Calculations with UPET 0.3.1 at the PET-OMAD-S level were used to find the pressure for which the change in volume per atom of YS (rock salt) lies within 0.20 % of -1.42 %. Only a fixed set of settings could be run, namely 1.5, 3, 4.5 and 6 GPa.

I began at 6 GPa, which gave -5.36 %. At the extreme setting used first, the result came out too low. This left settings on one side only, and the following run, at 4.5 GPa, gave -4.16 %.

From a straight line through the previous two runs, I estimated about 1.1 GPa. The nearest setting available was 1.5 GPa, where the value came out as -1.50 %. This falls within the tolerance, and the search was complete.